Out of 11 crystals that contain aluminium, we look for a crystal whose maximum zone-centre phonon frequency without LO shift comes to 430 cm⁻¹, allowing 20 cm⁻¹. Its maximum zone-centre phonon frequency without LO shift is computed candidate by candidate with PET-MAD-S 1.6 in UPET.

The following table gives the known mean atomic mass of each candidate.

| candidate | structure | mean atomic mass (u) |
|---|---|---|
| AlIn2Sb3 | P3m1 | 103.7 |
| AlPt2Ir2As | P4mm | 146.1 |
| Y2Al3As2 | C2/m | 58.4 |
| Al2Ga3Sb3P2 | Imm2 | 69.0 |
| Al4Ag3 | Amm2 | 61.6 |
| TiAl2Rh | P-6m2 | 51.2 |
| Al5Pd | I4/mcm | 40.2 |
| Al2GaInSb4 | R3m | 90.7 |
| Al2Ga5N7 | R-3m | 35.8 |
| Y2Al3N5 | Immm | 32.9 |
| AlAgPt2F12 | P-1 | 47.1 |

Since earlier results for crystals that contain aluminium show that a higher mean atomic mass mostly goes with a lower maximum zone-centre phonon frequency without LO shift, the mean atomic mass of each candidate serves as a guide in choosing which one to try.

For the first candidate, Al2GaInSb4, the maximum zone-centre phonon frequency without LO shift is found to be 319 cm⁻¹. Since the value lies below the target, we turn to a crystal with a lower mean atomic mass, namely Al4Ag3 with 61.6 u, and obtain 334 cm⁻¹. Because the last value is too low, the next candidate should have a lower mean atomic mass. Al5Pd, at 40.2 u, is chosen and yields 434 cm⁻¹. This crystal is therefore the one the search was looking for.